This search looks for the pressure at which the change in volume per atom of MgSe (rock salt) hits −4.3 % to within 0.3 %, using PBEsol as implemented in Quantum ESPRESSO. Calculations can be done at 1.5, 3, 4.5 and 6 GPa, and at no other setting.

A first calculation at 1.5 GPa yields −2.2 %.
The first run sat at one end of the available range and came out too high, so only settings on one side remain. The next run uses 4.5 GPa and gives −5.9 %.
From the last two runs, a straight line predicts the target at roughly 3.2 GPa. The nearest setting on offer is 3 GPa. It yields −4.1 %.
That is within the tolerance, so the search ends here.

The table below collects every run mentioned so far, kept in the order it was carried out.

| pressure (GPa) | change in volume (%) |
|---|---|
| 1.5 | −2.2 |
| 4.5 | −5.9 |
| 3 | −4.1 |